## Matching a wanted maximum zone-centre phonon frequency without LO shift within crystals that contain platinum

Among 12 crystals that contain platinum, one with a maximum zone-centre phonon frequency without LO shift of 181 cm⁻¹, within 8 cm⁻¹, is sought. Candidates are calculated one at a time with PBEsol in VASP.

Earlier calculations provide the mean nearest-neighbour distance of every candidate, listed below.

```
candidate     structure  mean nearest-neighbour distance (Å)
MgPt2W           P4/mmm                                2.756
Pt2SbAs           P-6m2                                2.677
PtRh             P4/nmm                                2.673
TiPtSi     half-Heusler                                2.529
Pt2SiGe            Pmma                                2.483
PtPb4O6            R-3c                                2.175
InPt2Ir          P4/mmm                                2.776
Al4NiPt3             R3                                2.508
PtRe               Pmma                                2.687
CdPt             P4/mmm                                2.837
CaPt2       cubic Laves                                2.843
Ag2Pt3             C2/m                                2.755
```

In earlier results for crystals that contain platinum, the maximum zone-centre phonon frequency without LO shift is mostly lower where the mean nearest-neighbour distance is larger. Candidates are chosen accordingly.

1. First candidate: InPt2Ir, giving 199 cm⁻¹.
2. Since the value is too high, the search moves to a larger mean nearest-neighbour distance: CdPt (2.837 Å), giving 177 cm⁻¹.

The value falls inside the tolerance, so the search stops with this crystal.